The question is simple to state: what strain along [1-100] under uniaxial stress gives Mo4Te7Se (P3m1) an effective hole mass of 1.52 mₑ, to within 0.01 mₑ? Calculations with rev-vdW-DF2 in VASP provide the answer. For this question, I am limited to -1, -0.5, 0, +0.5 and +1 %.

At 0 % the calculation gives 1.58 mₑ. That is too high, and a single run does not tell me which way to go, so I make a second run at +1 %. It gives 1.45 mₑ.

From the last two runs, a straight line suggests about +0.46 %. I take +0.5 %, the nearest available setting, which gives 1.52 mₑ. The result is close enough to the target, so I end the search after three runs.